Target: a bulk modulus of 51.02 GPa within 5.00 GPa, among 10 crystals with the rock-salt structure. Each candidate is calculated in turn with HSE06 in the unnamed plane-wave code.

From previous calculations, the candidates have the following volumes per atom:

```
candidate  volume per atom (Å³)
MgTe                     26.059
GaSb                     23.618
InSe                     25.108
GaAs                     18.903
GaTe                     25.029
TaC                      11.006
MgSe                     20.404
CdS                      20.271
TaGe                     17.750
GaP                      16.716
```

Earlier results for crystals with the rock-salt structure show that a larger volume per atom mostly goes with a lower bulk modulus. This guides the choice of candidates.

The first candidate, GaAs, gives 83.71 GPa. The value is above the target, so the next candidate has a larger volume per atom. This is MgSe (20.404 Å³), which gives 66.30 GPa. The result is too high, which points to a larger volume per atom. The next candidate is therefore GaSb, with a volume per atom of 23.618 Å³, and it gives 63.44 GPa. Above the target, so a larger volume per atom is tried next. GaTe, at 25.029 Å³, gives 54.27 GPa. Match found after four runs: this crystal meets 51.02 GPa within tolerance.